We look among 17 crystals of space group P-6m2 that contain molybdenum for one whose formation energy equals -0.299 eV/atom to within 0.040 eV/atom. Each candidate in turn receives a PBE calculation in Quantum ESPRESSO. For each candidate, the mean nearest-neighbour distance is already known from previous calculations. The table collects these values.

| candidate | mean nearest-neighbour distance (Å) |
|---|---|
| CoRu2Mo | 2.61 |
| NbNi6Mo | 2.53 |
| Rh6WMo | 2.70 |
| TiMoSi2 | 2.59 |
| NbAl6Mo | 2.78 |
| W2MoN3 | 2.18 |
| Zr2WMoN4 | 2.11 |
| TiCo6Mo | 2.47 |
| VMoAs2 | 2.54 |
| MnMoN2 | 2.12 |
| Ru3Mo | 2.68 |
| Nb3MoN4 | 2.22 |
| NbCo6Mo | 2.49 |
| Nb2MoCN2 | 2.20 |
| Ru6WMo | 2.70 |
| NbMo3N4 | 2.19 |
| W2MoC3 | 2.20 |

For crystals of space group P-6m2 that contain molybdenum, previous results indicate that mean nearest-neighbour distance and formation energy mostly rise together, so that a larger mean nearest-neighbour distance points to a higher formation energy. This serves as a guide in the search. We begin with VMoAs2, which gives -0.096 eV/atom. Too high a value calls for a smaller mean nearest-neighbour distance. With 2.47 Å, TiCo6Mo fits, and its calculation yields -0.132 eV/atom. A linear estimate from the last two results places the target near a mean nearest-neighbour distance of 2.15 Å. We take MnMoN2, the closest of those left at 2.12 Å, and obtain -0.314 eV/atom. With this crystal the search reaches its goal. It takes three runs in all.